**Strain along [100] under uniaxial stress needed for Ti2V2Si3Ge (Pm) to reach a target transverse strain**

At which strain along [100] under uniaxial stress does the transverse strain of Ti2V2Si3Ge (Pm) come to 0.305 %, within 0.060 %? r2SCAN calculations in VASP were used to find out. Runs were restricted to -2.4, -1.2, +1.2 and +2.4 %.

At -2.4 %, the initial run yielded 0.643 %. Because a crystal that is stretched in one direction usually shrinks across it, and because the value so far was too high, the search continued with -1.2 %. This run gave 0.317 %. The result met the target of 0.305 % within the tolerance, so no further runs were made.